The aim is to find, among 14 crystals that contain tin, one with a band gap of 2.180 eV, within 0.100 eV. Candidates are calculated one by one with PBE in Quantum ESPRESSO 7.5. All geometries come from an earlier relaxation with PBEsol. Known mean atomic mass of the candidates:

| candidate | structure | mean atomic mass (u) |
|---|---|---|
| ScAgSn | P-62m | 91 |
| SiSnC2 | P-4m2 | 43 |
| SnPN3 | Amm2 | 38 |
| MgCdGeSnO6 | R3 | 42 |
| BaZr2SnO6 | P4/mmm | 53 |
| HgSn4S5 | I4/mmm | 84 |
| NiAuSn8 | C222 | 121 |
| SnPb3 | C2/m | 185 |
| MgCdSn2P4 | I-4 | 62 |
| Ba3GeSnB6O16 | P1 | 34 |
| Co7Pd2Sn3 | P3m1 | 82 |
| CsSnCl3 | cubic perovskite | 72 |
| SnO2 | C2/c | 50 |
| Si2Ge3SnN8 | C2 | 36 |

Earlier results for crystals that contain tin show that those with a higher mean atomic mass mostly have a smaller band gap. This guides the choice of candidate.

MgCdGeSnO6 comes first. Its band gap is 1.646 eV.

Too low. Next comes Si2Ge3SnN8, with a lower mean atomic mass of 36 u. Result: 1.984 eV.

Below the target. Ba3GeSnB6O16 has a lower mean atomic mass, 34 u, and gives 3.518 eV.

The search for 2.180 eV ends without a match. Results so far and the search rule point to a mean atomic mass between 34 u and 36 u. None of the remaining candidates lies there. Of all three runs, the one for Si2Ge3SnN8 came closest, at 1.984 eV.